# Thickness of a film with (10-10) faces as a control on the band gap of HgTe (wurtzite)

We sought the thickness of a film with (10-10) faces at which the band gap of HgTe (wurtzite) reached 0.37 eV to within 0.04 eV, using PBEsol calculations in PySCF 2.15.1. Structural relaxation had been done separately, with r2SCAN. The search was limited to the settings for which runs were possible, namely 4, 8, 12 and 15.9 Å.

The search began at 8 Å, with a result of 0.90 eV. As the value was too high and the direction unclear, we made a second run at 12 Å. The result was 0.57 eV. The last step went the right way but not far enough, so the next run was at 15.9 Å. It gave 0.36 eV. This met the target of 0.37 eV within the tolerance after three runs in total.